Finding the biaxial strain in the (0001) plane that gives MoTeSe (P-3m1) a chosen minimum direct gap

For MoTeSe (P-3m1), the minimum direct gap depends on the biaxial strain in the (0001) plane. The search seeks a minimum direct gap of 1.210 eV, within 0.009 eV. The calculations use VASP with rev-vdW-DF2. Runs can be made at 0, +0.5, +1 and +1.5 % only.

At 0 %, the first result is 1.229 eV.

A result that is too high at an extreme setting leaves settings on one side only. The search therefore continued with +0.5 %. This run gave 1.185 eV. The search found no setting within the tolerance. The target of 1.210 eV falls between the results for 0 % and +0.5 %. No setting lies between these two. The best result is that for 0 %, 1.229 eV. A linear estimate puts the target at about +0.22 %.